## Matching a wanted Debye temperature within a set of crystals that contain indium

The task is to find a crystal with a Debye temperature of 194 K, within 20 K. There are 16 crystals that contain indium to choose from. We calculate them one by one with PET-MAD-S 1.6 in UPET.

We start from the mean atomic mass, which is known for all candidates:

| candidate | structure | mean atomic mass (u) |
|---|---|---|
| GaIn6Sb2As5 | R3m | 98.34 |
| In5As4N | R3m | 88.78 |
| In4TeS3 | C2/m | 85.38 |
| AlIn5As2P4 | P3m1 | 72.90 |
| La3Ga2InPt3 | Amm2 | 139.58 |
| In5As2P3 | C2 | 81.69 |
| Sc3In2N5 | Immm | 43.45 |
| Al3Ga2InSb6 | P31m | 88.81 |
| GaIn3Sb2P2 | Fmm2 | 89.96 |
| AlGaIn2Sb4 | Pmm2 | 101.67 |
| AlIn5SbAs3PN | P1 | 82.72 |
| Sr2AlInSn2 | P6_3mc | 92.41 |
| Ga2InAs3 | I-4m2 | 79.84 |
| In2Cu2SeS3 | C2 | 66.49 |
| Sc2Al3InN6 | C2/m | 30.81 |
| ScInAg2S4 | I-4 | 62.97 |

For crystals that contain indium, earlier results link mean atomic mass and Debye temperature. Where the mean atomic mass is higher, the Debye temperature is mostly lower. This helps us pick candidates.

First we calculate Ga2InAs3. Its Debye temperature is 288 K. This is too high. So we pick a crystal with a higher mean atomic mass: GaIn3Sb2P2, with 89.96 u. It gives 248 K. Linear estimate puts the mean atomic mass at about 103.62 u, so AlGaIn2Sb4 (101.67 u) is next. It gives 219 K. The value is above the target. Next comes La3Ga2InPt3, whose mean atomic mass is higher at 139.58 u. The result is 202 K. This crystal meets the target of 194 K. The search ends after four runs.